At which biaxial strain in the (001) plane does the density of states near the Fermi level of Se (Pmma) reach 0.493 states/eV per atom, within 0.005 states/eV per atom? Calculations with LDA in GPAW 26.7.0 answer this. We use crystal structures that r2SCAN+D3(BJ) relaxed beforehand. Only the settings -3, -1.5, 0, +1.5 and +3 % are available for a run, and the search stays within them.

A first run at 0 % returns 0.461 states/eV per atom.

The result lies below the target, and one run leaves the direction open. We therefore calculate at -1.5 % and find 0.426 states/eV per atom.

Drawing a straight line through the last two results, we expect the target at about +1.4 %. The closest setting we can use is +1.5 %, which yields 0.492 states/eV per atom.

The search ends here, since the result matches 0.493 states/eV per atom within the tolerance.